At which biaxial strain in the (001) plane does the effective hole mass of TiO2 (I4_1/amd) reach 1.51 mₑ, within 0.01 mₑ? We answer this with calculations using PBE in CP2K. Runs can be done at -1.2, 0, +1.2 and +2.4 %, and at no other setting.

Run 1 is at 0 % and gives 1.47 mₑ. The result is too low, and one point does not give a direction. A second run at −1.2 % gives 1.53 mₑ. The search ends without a match. The target of 1.51 mₑ lies between the results for the neighbouring settings −1.2 % and 0 %, but neither result is within the tolerance. The closer of the two is −1.2 %, with 1.53 mₑ. A straight line between the two results reaches the target at about −0.8 %.